Finding the pressure at which CO2 (rutile) reaches a target band gap

For CO2 (rutile), the aim is to find the pressure at which the band gap comes to 8.466 eV, within 0.010 eV, using HSE06+D3 calculations in VASP 6.6.1. Within this work, runs are possible at 0, 1.5, 3 and 6 GPa and at no other settings.

A first run is made at 0 GPa and gives 8.323 eV. Because the opening run already used the outermost setting and came out too low, the search could move in one direction only. The next run used 1.5 GPa, with the result 8.395 eV. Linear estimation from the last two runs gives about 3.0 GPa. Of the available settings, 3 GPa lies nearest, and it yields 8.468 eV. With this value inside the tolerance, the search is complete after three runs.